Tuning the band gap of AlGaO3 (R3m) by biaxial strain in the (11-20) plane

This section describes a search for the biaxial strain in the (11-20) plane that brings the band gap of AlGaO3 (R3m) to 4.733 eV, with a tolerance of 0.010 eV. All runs use HSE06@PBE in GPAW 26.7.0. Relaxed structures from PBEsol served as input for the calculations reported here. Calculations can be performed only at -1.6, -0.8, 0, +0.8 and +1.6 %.

Starting at +0.8 %, the first result is 4.628 eV. With the value too low and the direction unknown, the next run is placed at −0.8 %, where 4.736 eV is found. This is within the tolerance around the target of 4.733 eV, and the search is ended after two runs.